At which biaxial strain in the (001) plane does the volume per atom of TiSi2 (Fddd) reach 14.3 Å³, within 0.1 Å³? We answer this with PBEsol calculations in the unnamed plane-wave code. Keep in mind that runs are possible only at -2, -1, 0, +1 and +2 %.

We begin with 0 %, which gives 13.8 Å³. At this point the value is too low. Recall that stretching a crystal usually gives it more volume. Following this, we move to +2 %, which gives 14.3 Å³. This matches the target of 14.3 Å³ within the tolerance, so the search stops after two runs.